Sought: a crystal among 11 crystals that contain oxygen with a Debye temperature of 575 K, to within 9 K. Calculations use MACE-MPA-0 in MACE, one candidate after another. Already available for each candidate is its mean atomic mass, as follows.

```
candidate          structure  mean atomic mass (u)
CsLiNb2O6             P4/mmm                  42.2
Mg6SnO7                 R-3m                  26.9
HfGeO4                 F-43m                  52.5
Li8IrO6               P6_3cm                  22.9
WSnO4                 P4/mmm                  61.1
CaGeO3      cubic perovskite                  32.1
ZrHfO4                 I-4m2                  55.6
Ba3Ti2SnO9                Cm                  51.4
BaSrZrTiO6             F-43m                  46.0
IrRu2MoO8                 Pm                  51.5
FeNiO2                P4/mmm                  36.6
```

Earlier results for crystals that contain oxygen link mean atomic mass and Debye temperature: where the mean atomic mass is higher, the Debye temperature is mostly lower. This rule guides the search.

Calculated first, Ba3Ti2SnO9 gives a Debye temperature of 391 K. That is too low, so a crystal with a lower mean atomic mass comes next: CaGeO3, with 32.1 u. It gives 722 K. A linear estimate puts the target near a mean atomic mass of 40.7 u, so CsLiNb2O6, the nearest remaining at 42.2 u, comes next. The result is 575 K. This crystal meets the target within the tolerance, which ends the search.